The question is which biaxial strain in the (0001) plane brings the Fermi velocity of ScNbC2 (R-3m) to 5.39 ×10⁵ m/s, within 0.01 ×10⁵ m/s. Calculations with PBE in VASP 6.6.1 answer it. The set of possible settings is limited to -0.5, 0, +0.5 and +1 %.

The first run, at +0.5 %, gives 5.43 ×10⁵ m/s. That is too high. The direction is not yet clear, so a second run follows at -0.5 %. It gives 5.65 ×10⁵ m/s. The last step went the wrong way. The next run is at +1 %, on the other side. It gives 5.39 ×10⁵ m/s. This is within the tolerance. The search ends.